## NbSe2 (single layer): mean nearest-neighbour distance against biaxial strain in its plane

For NbSe2 (single layer), the mean nearest-neighbour distance is to be brought to 2.6227 Å within 0.0020 Å by choosing the biaxial strain in its plane. Runs use PBE in GPAW. Runs are possible only at 0, +1.2, +2.4 and +3.6 %.

First run at +3.6 %: the result is 2.6440 Å. The value so far is too high. Since stretching a crystal usually moves its atoms apart, the next setting is +2.4 %, on the side this points to. It gives 2.6332 Å. A straight line through the last two runs reaches the target at about +1.2 %. The nearest available setting, +1.2 %, gives 2.6229 Å. This lies close enough to the target of 2.6227 Å, and the search stops after three runs.